At which biaxial strain in the (001) plane would the effective hole mass of Ge8Se7S (Pm) come to 0.267 mₑ, within 0.010 mₑ? This was determined by LAK calculations in VASP 6.6.1. The geometries had been relaxed with a different method, rev-vdW-DF2, prior to these calculations. Runs were possible only at the following settings: -3, -1.5, 0, +1.5 and +3 %.

A first calculation was made at 0 %. The result was 0.372 mₑ. Being too high, the first result alone did not indicate which way to move. A second run at +3 % gave 0.503 mₑ.

A linear estimate from the last two runs put the target at about -2.4 %, so the next run was made at the nearest available setting, -3 %. It gave 0.261 mₑ. This was within the tolerance of the target, and the search ended after three runs.